Searching crystals that contain tellurium for a given density

We want to find, among 17 crystals that contain tellurium, a crystal with a density of 4.6 g/cm³, allowing 0.1 g/cm³ either way. The density is calculated one candidate after another with r2SCAN in VASP. Before any calculation, the mean atomic mass of all candidates is known. It is listed below.

| candidate | structure | mean atomic mass (u) |
|---|---|---|
| CoPd3Te2SeS | P3m1 | 93 |
| Fe6TeSe5 | R32 | 71 |
| GeSb2Te4 | I-4m2 | 118 |
| Cd2Sn2TeS3 | Pmmm | 86 |
| GeAs2Te2S2 | Cm | 77 |
| Zn2Cd2TeSe3 | Cm | 90 |
| Sb2TeS2 | I4/mmm | 87 |
| Mg4PbTe4Se | R3m | 89 |
| Mg3ZnCd2Te6 | Cm | 94 |
| Hg7Te5Se2 | Cm | 157 |
| GeSnTeSe | Cm | 99 |
| CdHgTeSe | Pmm2 | 130 |
| HgSnTeSe | Ima2 | 131 |
| La2TeSO2 | C2/m | 78 |
| Hg2TeS | R-3m | 140 |
| MgZn2Te3 | P-3m1 | 90 |
| TiSn3Te8 | R-3m | 119 |

Earlier results give a useful hint here. For crystals that contain tellurium, a higher mean atomic mass mostly goes together with a higher density, so we can use the mean atomic mass of each candidate to guide the choice.

Beginning with Hg7Te5Se2, we find 7.7 g/cm³.

The value lies above the target, so the next candidate should have a lower mean atomic mass. We take GeSnTeSe, with 99 u, and obtain 5.8 g/cm³.

We are above the target and therefore move to a lower mean atomic mass. For GeAs2Te2S2, at 77 u, we find 4.6 g/cm³.

We have therefore found the crystal we were looking for, after three runs in total.